The question here is at which pressure the density of BaNi2As2 (I4/mmm) reaches 7.3 g/cm³, within 0.1 g/cm³, and calculations with PBEsol in VASP are used to answer it. At our disposal are runs at the settings 0, 4, 8 and 16 GPa and at no others, and it is within this set that the answer has to be found.

Starting at 0 GPa, one obtains 6.9 g/cm³. It is known that pressure raises the density. With the current value too low, this fixes the side on which the search must continue, and the run with 8 GPa returned 7.6 g/cm³. A linear estimate from the last two results places the target at about 4.6 GPa, so the next run is made at 4 GPa, the closest setting available, and gives 7.3 g/cm³. This meets the target 7.3 g/cm³ within the tolerance, which concludes the search after three runs.